### Selecting a crystal from films that contain iridium by its density of states near the Fermi level

The task is to find, among 12 films that contain iridium, one with a density of states near the Fermi level of 1.21 states/eV per atom to within 0.04 states/eV per atom. I run PBE in VASP for one candidate after another. The table gives the mean nearest-neighbour distance of each candidate, taken from earlier calculations.

```
candidate         crystal structure                     film  mean nearest-neighbour distance (Å)
RhIrO4(010)                    Cmmm                    6.4 Å                                 1.97
ZrIr3(111)               Cu3Au type                    6.9 Å                                 2.75
Co3Ir(110)                   Cmc2_1                   13.1 Å                                 2.49
IrWO4(100)                     Cmmm                   13.2 Å                                 1.96
Ir4Ru2P3(111)                     –  10 Å, Ru at the surface                                 2.40
Al3PtIr(11-20)                 P3m1                    6.3 Å                                 2.50
CoIrSiGe(001)                  P2_1                    9.6 Å                                 2.34
Co3Ni2PtIr2(100)                  –  10 Å, Pt at the surface                                 2.50
Zr2Al3Ir3(100)                    –   8 Å, Ir at the surface                                 2.56
Ir5Se2O8(100)                     –  11 Å, Se at the surface                                 2.03
IrRu(001)                      Pmmn                    9.5 Å                                 2.63
Ni2PtIrSi4(010)                   –  12 Å, Ir at the surface                                 2.32
```

Earlier results for films that contain iridium show that those with a larger mean nearest-neighbour distance mostly have a higher density of states near the Fermi level. I use this to choose the next candidate.

First I calculate Ni2PtIrSi4(010) and get 0.37 states/eV per atom. The result is below the target. Next is ZrIr3(111), with a larger mean nearest-neighbour distance of 2.75 Å, which gives 1.20 states/eV per atom. This is the crystal I was looking for, so the search ends here.